## Identifying a crystal with a required band gap among crystals of four elements

The aim of this search is to identify, among 12 crystals of four elements, one whose band gap equals 1.01 eV to within 0.20 eV. Each candidate was calculated individually with VASP 6.6.1 at the EV93 level. The crystal structures had previously been relaxed with r2SCAN. The candidates and their known mean atomic mass are as follows.

```
candidate           mean atomic mass (u)
Ga2CuAgO4 (P-6m2)                  46.86
InTlTeS4 (I-4)                     82.15
Zr2SiGeO8 (I-4m2)                  34.26
GaIn3Cd2O8 (R-3m)                  54.79
ZnCd4Te3Se2 (R3m)                 105.58
La2ZnSiO6 (R-3)                    46.73
Ti2SiGeO8 (I-4m2)                  27.04
CdCu2SnTe4 (I-42m)                108.58
Ca8BiAs3O2 (Amm2)                  56.17
Mg2Al3GaO8 (Cm)                    23.38
CuAgBi2O4 (P-6m2)                  81.67
Zn2CdHgTe4 (R3m)                  119.27
```

Earlier results for crystals of four elements show that those with a higher mean atomic mass mostly have a smaller band gap, and this trend was used to guide the choice of candidates.

1. For InTlTeS4, taken first, the result is 1.36 eV.
2. Since the result is too high, a candidate with a higher mean atomic mass was selected, namely ZnCd4Te3Se2 (105.58 u), which gives 0.88 eV.

This is the crystal sought, identified after two runs.